The aim is to identify the biaxial strain in the (11-20) plane for which the mean nearest-neighbour distance of GaN (wurtzite) equals 1.9605 Å to within 0.0005 Å. This is addressed by calculations with LAMMPS at the Stillinger-Weber level. Runs are possible at 0, +0.8, +1.6 and +2.4 % only, and no other settings were considered.

The initial run is performed at 0 % and gives 1.9538 Å.
It is known that stretching a crystal usually moves its atoms apart. With the value so far too low, +1.6 % was therefore calculated next, giving 1.9608 Å.
The result therefore agrees with the target of 1.9605 Å within the tolerance, so no further runs were made. In total, two runs were required.
By interpolating between the calculated points, a setting of about +1.531 % is estimated for a value of exactly 1.9605 Å.